# Finding a target density among crystals that contain cadmium

I tried to identify which of 10 crystals that contain cadmium has a density matching 5.122 g/cm³ within 0.080 g/cm³. For this I ran Stillinger-Weber calculations in LAMMPS, one candidate at a time. Since the mean atomic mass was already available for all candidates, I collected it in this table.

<table>
<tr><th>candidate</th><th>mean atomic mass (u)</th></tr>
<tr><td>Zn2CdHg3Te6 (Cm)</td><td>134.21</td></tr>
<tr><td>Cd2HgSe2S (I-4m2)</td><td>102.57</td></tr>
<tr><td>Zn5Cd2Se7 (R3m)</td><td>78.89</td></tr>
<tr><td>ZnCdTeSe (P3m1)</td><td>96.09</td></tr>
<tr><td>Zn2CdHgS4 (P-42m)</td><td>71.50</td></tr>
<tr><td>Zn2Cd3Se3S2 (Cm)</td><td>76.90</td></tr>
<tr><td>CdHg2S3 (Imm2)</td><td>101.63</td></tr>
<tr><td>Cd7HgTe2Se6 (Amm2)</td><td>107.28</td></tr>
<tr><td>Cd2Hg2Te3Se (P3m1)</td><td>135.97</td></tr>
<tr><td>ZnCd3SeS3 (Imm2)</td><td>72.22</td></tr>
</table>

I chose the next candidate based on earlier results for crystals that contain cadmium, where a higher mean atomic mass usually comes with a higher density.

The first candidate I calculated was Cd7HgTe2Se6, and its density came out as 6.097 g/cm³. The value was too high. I therefore picked Zn2Cd3Se3S2, with a lower mean atomic mass of 76.90 u, and got 5.217 g/cm³. Using the last two results for a linear estimate, I expected the target at a mean atomic mass of about 73.62 u. Among the remaining crystals, ZnCd3SeS3 with 72.22 u was the nearest, and its result was 4.947 g/cm³. In the end, the search gave no crystal in the range I needed. My results and the search rule placed the wanted mean atomic mass between 72.22 u and 76.90 u, and none of the candidates still open to me has a value there. The nearest result I obtained belongs to Zn2Cd3Se3S2, with 5.217 g/cm³.